Finding the biaxial strain in the (0001) plane that gives Ga3InSe3S (P3m1) the wanted volume per atom

For Ga3InSe3S (P3m1), the volume per atom is to be brought to 24.215 Å³, within 0.080 Å³, by varying the biaxial strain in the (0001) plane. Calculations with SevenNet-l3i5+D3(BJ) in SevenNet supply the values. No setting other than -2.4, -1.2, 0, +1.2 and +2.4 % is available for a run.

A first calculation at +1.2 % yields 25.415 Å³. The current result is too high, and stretching a crystal usually gives it more volume. This points to 0 % as the next setting. The run there gives 24.994 Å³. The last two runs, joined by a straight line, meet the target near −2.2 %. Of the available settings, −2.4 % is closest. It gives 24.188 Å³. The target was 24.215 Å³. This result is within the tolerance, so no further run is needed.